Which of 12 crystals that contain selenium has an effective hole mass of 0.27 mₑ, within 0.02 mₑ? To answer this, the effective hole mass was calculated one candidate at a time using PBE in Quantum ESPRESSO. From earlier calculations, the minimum direct gap is available for every candidate, as shown in the following table.

<table>
<tr><th>candidate</th><th>minimum direct gap (eV)</th></tr>
<tr><td>Zn2CdSe2S (Cm)</td><td>0.94</td></tr>
<tr><td>Zn4TeSe3 (P-43m)</td><td>0.94</td></tr>
<tr><td>Ge3PbSe3S (R3m)</td><td>0.45</td></tr>
<tr><td>Mg5SeS4 (R3m)</td><td>2.65</td></tr>
<tr><td>Zn2SeS (P3m1)</td><td>1.39</td></tr>
<tr><td>Zn4CdSeS4 (R3m)</td><td>0.70</td></tr>
<tr><td>MgZn3Se4 (Pmm2)</td><td>1.44</td></tr>
<tr><td>Pb3SeS2 (P3m1)</td><td>1.34</td></tr>
<tr><td>CsRbAu2Se2 (Amm2)</td><td>1.85</td></tr>
<tr><td>Be3Cd3Se5S (P3m1)</td><td>0.92</td></tr>
<tr><td>RbKLa2Se4 (C2/m)</td><td>2.40</td></tr>
<tr><td>CdPbSe2 (Pmn2_1)</td><td>1.31</td></tr>
</table>

Among crystals that contain selenium, previous results suggest that when the minimum direct gap is larger, the effective hole mass is mostly larger too, so this relation was used to select candidates.

1. The first candidate is Mg5SeS4, whose effective hole mass comes out as 0.71 mₑ.
2. Because the last result is too high, CdPbSe2 was taken next, as its minimum direct gap of 1.31 eV is smaller, and the calculation gives 0.54 mₑ.
3. Since the result is too high, I chose a crystal with a smaller minimum direct gap next, namely Zn4CdSeS4 (0.70 eV), and it gives 0.41 mₑ.
4. The value is above the target, so the search moves to a candidate with a smaller minimum direct gap. This is Ge3PbSe3S, whose minimum direct gap is 0.45 eV, and it gives 0.25 mₑ.

As this falls within the allowed deviation from 0.27 mₑ, this crystal is the one that was sought, and the search stopped here.